Which strain along [0001] under uniaxial stress gives BaTiO3 (R3m) a transverse strain of 0.295 %? A deviation of up to 0.050 % is accepted. The transverse strain is calculated with PBEsol in VASP 6.6.1. Calculations can be done for -3, -1.5, +1.5 and +3 % and for no other setting.

At −3 %, the result is 0.409 %. The value so far is too high. Since a crystal that is stretched in one direction usually shrinks across it, the next setting is +1.5 %. It gives −0.157 %. A straight line through the last two runs reaches the target near −2.1 %. The nearest available setting is −1.5 %, which gives 0.183 %. No available setting works. The results for −3 % and −1.5 % straddle the target of 0.295 %, yet neither is within the tolerance. We report −1.5 %, which gives 0.183 %. A linear estimate places the target at about −2.2 %.